**Which value of the pressure brings MgCd3Sn2O6 (P4mm) to the wanted density**

To see where the density of MgCd3Sn2O6 (P4mm) comes to 6.01 g/cm³ within 0.04 g/cm³, I varied the pressure and calculated each case with rVV10 in the unnamed code. The settings available to me are 0, 1.5, 3 and 6 GPa, and nothing in between.

Starting at 0 GPa, I got a value of 5.71 g/cm³. The value so far was too low. Since pressure raises the density, I knew which side to go to, and the next run at 1.5 GPa gave 6.01 g/cm³. Close enough to the target, so I stopped here.